Finding the share of As replaced by Sn at which ThSc3As4 (Pm-3m) has a desired lattice parameter a

This study addressed the share of As replaced by Sn required for a lattice parameter a of 5.67 Å in ThSc3As4 (Pm-3m), within 0.01 Å. The lattice parameter a was calculated with r2SCAN+SOC using the unnamed plane-wave code. Only the settings 0, 6.25, 12.5 and 25 % were available for the calculations.

A first calculation was performed at 6.25 % and yielded 5.70 Å.
The first value was too high. To find the direction of change, a run at 0 % was added, yielding 5.68 Å.
This met the target of 5.67 Å within the tolerance, completing the search after two runs.